# Which biaxial strain in the (001) plane gives NiCu (P4/mmm) the wanted mean nearest-neighbour distance

This search looks for the biaxial strain in the (001) plane at which the mean nearest-neighbour distance of NiCu (P4/mmm) comes to 2.423 Å, within 0.004 Å, using LDA in CP2K. Our setup supports runs at -2.4, -1.6, -0.8 and 0 % only.

The search begins at 0 %, with a result of 2.435 Å. Because stretching a crystal usually moves its atoms apart, a result that is too high points to −0.8 % as the next setting. That run gives 2.416 Å. Both neighbouring settings, −0.8 % and 0 %, miss the tolerance, although their results lie on either side of the target of 2.423 Å. Of the two, −0.8 % is closer, with 2.416 Å. A linear estimate puts the target at about −0.51 %.